At what thickness of a film with (11-20) faces does the mean nearest-neighbour distance of MgO (wurtzite) come to 1.9615 Å, within 0.0006 Å? Calculations with rigid-ion Morse in LAMMPS provide the answer. Only a fixed set of settings could be run, namely 5, 6.6, 8.3 and 9.9 Å.

My first calculation was made at 5 Å and gave 1.9486 Å. At the extreme setting used first, the result came out too low. This left settings on one side only, and the following run, at 6.6 Å, gave 1.9492 Å. Going further in the same direction, to 8.3 Å, gave 1.9574 Å. The last step went the right way but not far enough, so I continued to 9.9 Å, which gave 1.9611 Å. The result meets the target of 1.9615 Å within the tolerance, which ended the search after four runs.